The following question is considered: which of 10 crystals of space group Pmm2 that contain phosphorus has a band gap of 0.248 eV, within 0.050 eV? The band gap is obtained with LDA in GPAW, one candidate after another. The table below lists the mean nearest-neighbour distance of the candidates, as obtained in earlier calculations.

```
candidate,mean nearest-neighbour distance (Å)
In4As3P,2.564
Al3InAsP3,2.391
Al4AsP3,2.364
GaIn3As3P,2.483
Al4SbP3,2.390
Al4As3P,2.400
GaTlAsP,2.452
Al3InP3N,2.225
Ga2In2SbAs2P,2.483
In4SbAs2P,2.585
```

The selection makes use of the observation, from earlier results for crystals of space group Pmm2 that contain phosphorus, that a larger mean nearest-neighbour distance is mostly accompanied by a smaller band gap.

The search begins with GaTlAsP, and its band gap is found to be 0.000 eV.

This result is too low, so a crystal with a smaller mean nearest-neighbour distance is taken next: Al3InAsP3, with a mean nearest-neighbour distance of 2.391 Å. It gives 1.241 eV.

A straight line through the last two points meets the target at a mean nearest-neighbour distance of about 2.440 Å. The candidate nearest to this among those left is Al4As3P (2.400 Å), which gives 1.181 eV.

The search closes without a crystal being identified. From the values computed so far and from the guiding rule, a mean nearest-neighbour distance between 2.400 Å and 2.452 Å is indicated for the sought crystal. No candidate that remains untried lies within this range. The nearest value, 0.000 eV, was found for GaTlAsP.